### Selecting from crystals that contain selenium by minimum direct gap

This search looks for a crystal with a minimum direct gap of 0.910 eV, within 0.050 eV, among 11 crystals that contain selenium. The minimum direct gap is calculated with r2SCAN in VASP, one candidate at a time. The structures used here come from a prior relaxation with PBE.

Each candidate's mean atomic mass is available before the search starts. The values are as follows.

| candidate | structure | mean atomic mass (u) |
|---|---|---|
| MgHgTeSe | Pmm2 | 107.9 |
| Pb4TeSeS2 | R3m | 137.4 |
| Cd3TeSeS | Imm2 | 96.0 |
| Pb2SeS | Pmm2 | 131.4 |
| Mg2SeS | P-4m2 | 39.9 |
| Zn2SeS | P-4m2 | 60.4 |
| Cd5TeSe2S2 | I-4m2 | 91.2 |
| Pb6Se5S | P2/m | 139.2 |
| Zn5Se3S2 | I-4m2 | 62.8 |
| PtSnSe2S2 | Imm2 | 89.3 |
| MgSeO | R3 | 39.8 |

The choice of candidates is guided by earlier results for crystals that contain selenium. In these, the minimum direct gap is mostly smaller when the mean atomic mass is higher. The search begins with Mg2SeS, which gives a minimum direct gap of 3.373 eV. The target is lower than this result. The next choice is Pb6Se5S, whose mean atomic mass is higher, at 139.2 u. It gives 0.706 eV. From the two latest results, a linear estimate puts the target at a mean atomic mass of 131.6 u. The next candidate is Pb2SeS, whose mean atomic mass is 131.4 u. The calculation gives 0.763 eV. The linear estimate through the last two points is a mean atomic mass of about 111.3 u. No remaining candidate matches it exactly. MgHgTeSe is nearest, at 107.9 u, and gives 0.731 eV. The result for MgHgTeSe does not follow the rule of thumb. It lies further from the target. Other factors besides the mean atomic mass matter. Since the value is too low, the next crystal needs a lower mean atomic mass. Cd3TeSeS has a mean atomic mass of 96.0 u. Its calculated value is 0.883 eV. The target of 0.910 eV is met by this crystal. The search stops after five runs.